**Finding the strain along [0001] under uniaxial stress for a target transverse strain in Cr3Mo3Si2 (R32)**

We look for the strain along [0001] under uniaxial stress that brings the transverse strain of Cr3Mo3Si2 (R32) to 0.40 % (tolerance 0.09 %), calculating with PBE in CP2K. Settings available for runs: -3, -1.5, +1.5 and +3 %. Intermediate values are not covered.

We start at +3 % and obtain -0.82 %. The current result is too low, and a crystal that is stretched in one direction usually shrinks across it. The search therefore moves to +1.5 % and obtains -0.42 %. A linear estimate from the last two points puts the target near -1.6 %. We run at -1.5 %, the closest setting, and get 0.44 %. The result lies within the tolerance, and the search ends after three runs.